We have 12 crystals of space group Cmmm that contain oxygen. We want one whose Young's modulus is 54 GPa, give or take 8 GPa. Candidates are calculated one by one with MACE-MPA-0 in MACE.

Below is the volume per atom for each candidate. These values come from earlier calculations.

```
candidate  volume per atom (Å³)
HfTiS2O2                 15.745
Zr2NbSiO8                11.585
Mg5ZnO6                   9.733
HfSiO4                   10.190
ZrTiS2O2                 16.025
HfSnO4                   12.694
Ru3O8                    11.217
Si2GeSnO8                 9.539
Y2ScTaO7                 13.402
HfGeO4                   11.195
TaBiSe2O2                20.142
BiAsO4                   13.280
```

Earlier work on crystals of space group Cmmm that contain oxygen helps here. In those crystals, the Young's modulus mostly falls as the volume per atom rises. So we pick candidates accordingly.

Start with HfGeO4. The calculated Young's modulus is 265 GPa. This is above the target. Next comes TaBiSe2O2, whose volume per atom is larger: 20.142 Å³. It gives 54 GPa. This is the crystal we were looking for.